Among 11 crystals that contain chlorine, the search is for a crystal with a density of 2.39 g/cm³, allowing 0.10 g/cm³. Each candidate's density is computed in turn with PET-MAD-S 1.6+D3(BJ) in UPET.

The table below gives the known mean atomic mass of every candidate.

\begin{tabular}{lrr}
\hline
candidate & structure & mean atomic mass (u) \\
\hline
ZrCl4 & P2/c & 47 \\
Ca2BrCl3 & P3m1 & 44 \\
RbK2Cl3 & I4/mmm & 45 \\
In2BrClO2 & Pmm2 & 63 \\
ZrHfBr7Cl & P1 & 86 \\
HfCl4 & P2/c & 64 \\
BiSeCl & P6\_3mc & 108 \\
TiCl2F2 & Cmmm & 31 \\
AuCl & P4\_2/ncm & 116 \\
BaClF & P4/nmm & 64 \\
NaAgCl2 & P4/mmm & 50 \\
\hline
\end{tabular}

For crystals that contain chlorine, earlier work suggests a general tendency: where the mean atomic mass is higher, the density is mostly higher as well. The search makes use of this.

The first candidate is AuCl, whose density comes out as 7.80 g/cm³.

Since the value is too high, the next candidate should have a lower mean atomic mass. TiCl2F2, with 31 u, gives 2.30 g/cm³.

That matches the target of 2.39 g/cm³, so this crystal is the one being looked for.